Which of 16 antimony-doped crystals has a change in volume per atom of −0.4 %, within 0.1 %? The change in volume per atom is calculated for one candidate at a time with PBEsol in the unnamed code.

For each candidate, the table lists the distance to the site's neighbours obtained in earlier calculations.

```json
[
  {"candidate": "Cu", "crystal structure": "fcc", "defect": "Sb-doped, cell of 27 atoms", "mean distance to neighbours (Å)": 2.61},
  {"candidate": "Pb2TeSe", "crystal structure": "C2/m", "defect": "Sb-doped, cell of 36 atoms", "mean distance to neighbours (Å)": 3.01},
  {"candidate": "TaSi4C5", "crystal structure": "P3m1", "defect": "Sb-doped, cell of 40 atoms", "mean distance to neighbours (Å)": 2.15},
  {"candidate": "AlP", "crystal structure": "zinc blende", "defect": "Sb-doped, cell of 54 atoms", "mean distance to neighbours (Å)": 2.56},
  {"candidate": "SnPb4TeSe4", "crystal structure": "Cm", "defect": "Sb-doped, cell of 30 atoms", "mean distance to neighbours (Å)": 2.92},
  {"candidate": "UOs2Si2", "crystal structure": "I4/mmm", "defect": "Sb-doped, cell of 40 atoms", "mean distance to neighbours (Å)": 2.56},
  {"candidate": "Pt", "crystal structure": "fcc", "defect": "Sb-doped, cell of 27 atoms", "mean distance to neighbours (Å)": 2.78},
  {"candidate": "Cu2HgSnTe4", "crystal structure": "I-42m", "defect": "Sb-doped, cell of 32 atoms", "mean distance to neighbours (Å)": 2.86},
  {"candidate": "ZnSiP2", "crystal structure": "I-42d", "defect": "Sb-doped, cell of 32 atoms", "mean distance to neighbours (Å)": 2.55},
  {"candidate": "Mg2Si", "crystal structure": "antifluorite", "defect": "Sb-doped, cell of 48 atoms", "mean distance to neighbours (Å)": 2.90},
  {"candidate": "NbN", "crystal structure": "NiAs type", "defect": "Sb-doped, cell of 36 atoms", "mean distance to neighbours (Å)": 2.36},
  {"candidate": "ThBi", "crystal structure": "Imma", "defect": "Sb-doped, cell of 32 atoms", "mean distance to neighbours (Å)": 3.44},
  {"candidate": "ZrN", "crystal structure": "rock salt", "defect": "Sb-doped, cell of 32 atoms", "mean distance to neighbours (Å)": 2.30},
  {"candidate": "Fe", "crystal structure": "bcc", "defect": "Sb-doped, cell of 32 atoms", "mean distance to neighbours (Å)": 2.53},
  {"candidate": "FeCo", "crystal structure": "CsCl type", "defect": "Sb-doped, cell of 32 atoms", "mean distance to neighbours (Å)": 2.52},
  {"candidate": "Ni3Si", "crystal structure": "Cu3Au type", "defect": "Sb-doped, cell of 32 atoms", "mean distance to neighbours (Å)": 2.54}
]
```

The choice of candidates is guided by a trend seen in earlier results for antimony-doped crystals: where the distance to the site's neighbours is larger, the change in volume per atom is mostly smaller. We start with Sb-doped FeCo. Its change in volume per atom comes out as 2.0 %. The result lies above the target, which points to a larger distance to the site's neighbours. The next candidate is Sb-doped Pb2TeSe, with 3.01 Å, and it gives −0.5 %. The deviation is within the tolerance. The crystal sought has therefore been found after two runs.